## Finding the biaxial strain in the (0001) plane that gives InAlN2 (R-3m) a chosen density

The aim is to find the biaxial strain in the (0001) plane for which InAlN2 (R-3m) has a density of 6.38 g/cm³, with a tolerance of 0.01 g/cm³. Each run is a calculation with optB88-vdW in SIESTA 5.4.2. Keep in mind that runs exist for -0.5, 0, +0.5 and +1 % only.

The first run, at 0 %, gives 6.43 g/cm³. The value so far is too high. Since stretching a crystal usually lowers its density, the next run moves to +0.5 %, which gives 6.38 g/cm³. With this result the target of 6.38 g/cm³ is met, and the search ends.